**Finding the pressure that gives TaVS5 (I4mm) a target volume per atom**

The aim of this search is to find the pressure at which the volume per atom of TaVS5 (I4mm) reaches 31.266 Å³, within 0.090 Å³. The question is answered with SevenNet-l3i5 calculations in SevenNet. It should be kept in mind that the runs are restricted to the settings 0, 1, 2 and 3 GPa.

The search begins at 0 GPa, where the result is 31.871 Å³. So far the value is too high. Since pressure lowers the volume per atom, the next setting should lie on the side that corrects this, and 1 GPa was chosen. It gave 31.245 Å³.

This is within the tolerance, and the search ends here after two runs. An interpolation between the calculated points suggests that the value of 31.266 Å³ itself corresponds to about 0.97 GPa.